This page tracks a search among 9 crystals of space group Pmn2_1. The goal is a density of states near the Fermi level of 0.20 states/eV per atom, give or take 0.03 states/eV per atom. Candidates are calculated one by one with LDA (VWN) in FLEUR. We did not relax the structures again here. They had already been relaxed with PBEsol.

The mean atomic mass is already known for every candidate. It is listed below.

| candidate | mean atomic mass (u) |
|---|---|
| VFeAs2 | 64.16 |
| TiPtSi2 | 74.78 |
| CoPtSi2 | 77.55 |
| VNiAs2 | 64.87 |
| WMoC | 97.27 |
| NiPtSi2 | 77.49 |
| Mn2GeB | 48.33 |
| HfNiSi2 | 73.34 |
| PtIrSiGe | 122.00 |

In earlier results for crystals of space group Pmn2_1, candidates whose mean atomic mass is higher mostly have a density of states near the Fermi level that is lower. We rely on this when choosing.

First up is VFeAs2, with a density of states near the Fermi level of 0.97 states/eV per atom.

The result is above the target. The next candidate should have a higher mean atomic mass. We take PtIrSiGe, whose mean atomic mass is 122.00 u, and get 0.14 states/eV per atom.

Too low. We move to a lower mean atomic mass and try CoPtSi2 (77.55 u). The result is 0.21 states/eV per atom.

This is the crystal the search was after. It took three runs to find it.